Suppose we need a crystal with a density of states near the Fermi level of 0.82 states/eV per atom, within 0.03 states/eV per atom, from a set of 12 crystals that contain ruthenium. Calculations with vdW-DF-C09 in SIESTA are done for one candidate after another. All structures were first relaxed with PBE and then used as they were.

We already know the mean atomic mass of every candidate, as the table below shows.

```
candidate,structure,mean atomic mass (u)
GaRu,CsCl type,85.4
Sr2RuO4,I4/mmm,48.6
Sr2RuSnO6,I4/m,49.1
NbRuO4,Cmmm,43.0
RuWN,P4/nmm,99.6
CoRu7,Pmmm,95.8
Al4CuRu,I422,45.4
VRuSi,P-62m,60.0
CoNiRuSi6,P3m1,43.0
Rb2RuF6,P-3m1,42.9
Co2Ru,CdI2 type,73.0
TiRu2BiO6,R3,55.5
```

For crystals that contain ruthenium, a higher mean atomic mass mostly goes with a higher density of states near the Fermi level, as earlier results show. We use this to choose among the candidates.

We begin with CoRu7, which gives 1.22 states/eV per atom. Since the result is too high, we move to Co2Ru, whose mean atomic mass of 73.0 u is lower. Its result is 1.53 states/eV per atom. Against expectation, Co2Ru moved away from the target, a reminder that the mean atomic mass is only a rough guide. Being above the target, this points to a lower mean atomic mass, so we try Rb2RuF6 at 42.9 u. It yields 0.81 states/eV per atom. This is the crystal that was sought, so the search ends here.